Question: at which biaxial strain in its plane does the work function of Nb2CO2 (single layer) come to 5.848 eV, within 0.010 eV? I answer it with PBEsol calculations in VASP 6.6.1. I can only run the calculation at -2, -1, 0, +1 and +2 %.

I start at 0 %. It gives 5.733 eV. The value is too low, and one run gives no direction. Second run at +1 %: 5.689 eV. From a straight line through the last two runs: about −2.6 %. Next run at −2 %, the closest I can use. Result: 5.851 eV. This is close enough to 5.848 eV. The search ends after three runs.